### Search of crystals that contain selenium for a given band gap

Search across 11 crystals that contain selenium. Target band gap: 1.07 eV ± 0.07 eV. Each candidate is run with G0W0@PBE in VASP. The crystal structures used here had been relaxed with PBE.

Known mean atomic mass for each candidate:

| candidate | structure | mean atomic mass (u) |
|---|---|---|
| MgCd2SeS2 | P3m1 | 65.37 |
| Li6Se2ICl | P4/mmm | 36.19 |
| TeSe5 | C2 | 87.08 |
| Ca2Zn2SeS3 | P3m1 | 48.26 |
| PbSe | zinc blende | 143.09 |
| Zn4TeSeS2 | P3m1 | 66.53 |
| CdSe | zinc blende | 95.69 |
| NaNbSe2 | P6_3/mmc | 68.46 |
| SrMgTeSe | R3m | 79.62 |
| Zn3CdSe2S2 | P3m1 | 66.33 |
| ZnCdSe2 | P-4m2 | 83.93 |

For crystals that contain selenium, a higher mean atomic mass has mostly gone with a smaller band gap in earlier results. That trend steers the selection. Starting with Li6Se2ICl, the band gap comes out as 5.09 eV. This is too high, so a crystal with a higher mean atomic mass comes next: PbSe, whose mean atomic mass is 143.09 u. It gives 1.07 eV. That matches the target of 1.07 eV, so this crystal is the answer. Search closed after two runs.